We search for the biaxial strain in the (0001) plane that brings the band gap of W2TeSeS2 (P3m1) to 1.250 eV. The tolerance is 0.010 eV. All runs use GLLB-SC in GPAW 26.7.0. Before these calculations, the structures had been relaxed with r2SCAN+D3(BJ). The runs are limited to -3, -2, -1 and 0 %.

At -1 %, the first run yields 1.208 eV. The value is below the target. The direction is not yet known, so a second run follows at -3 %. It gives 1.307 eV. By a linear estimate, the target lies at about -1.8 %. The next run is at -2 %, the nearest available setting. It yields 1.252 eV. This result meets the target. The search stops after three runs.